Selecting from crystals that contain scandium by formation energy

The question here is which of 10 crystals that contain scandium has a formation energy of -1.575 eV/atom, within 0.050 eV/atom. The formation energy is calculated for one candidate at a time with PBE in VASP 6.6.1.

Each candidate's mean atomic mass is already known and serves as a guide. The values are listed below.

\begin{tabular}{lr}
\hline
candidate & mean atomic mass (u) \\
\hline
ScMnIn2Ni4 (R-3m) & 71 \\
YSc2In2N5 (I4mm) & 48 \\
Sc2BN3 (C2/m) & 24 \\
LuScMn12P7 (Pm) & 52 \\
ScCo3C (Pm-3m) & 47 \\
YScAlN3 (Pmmm) & 34 \\
Sc2Ni3Ge5 (Ibam) & 63 \\
Sc2VN3 (P-3m1) & 30 \\
ScInO3 (P6\_3/mmc) & 42 \\
ScGa2As3 (Cm) & 68 \\
\hline
\end{tabular}

Among crystals that contain scandium, earlier results show that those with a higher mean atomic mass mostly have a higher formation energy. This guides the choice of the next candidate.

The first candidate is YScAlN3, whose formation energy comes out as -1.399 eV/atom.

With the last result too high, Sc2VN3 is chosen next for its lower mean atomic mass of 30 u. Its calculation gives -1.608 eV/atom.

This crystal satisfies the target within the tolerance, which ends the search after two runs.